This page records a search for the biaxial strain in the (11-20) plane that gives CdTe (wurtzite) a band gap of 1.09 eV, within 0.01 eV. All runs were made with r2SCAN+D3(BJ) in GPAW. The calculations were done on structures that had previously been relaxed with PBEsol. Only the settings -2, -1, 0, +1 and +2 % can be used for the runs.

At 0 %, a value of 1.30 eV is found in the first run. The value is too high. Since the direction is not yet known, +1 % is tried next, and 1.20 eV is obtained. About +2.1 % is obtained as a linear estimate from the last two runs. +2 % is the nearest setting available, and 1.09 eV is found there. With this, the target of 1.09 eV is met within the tolerance, and the search is ended.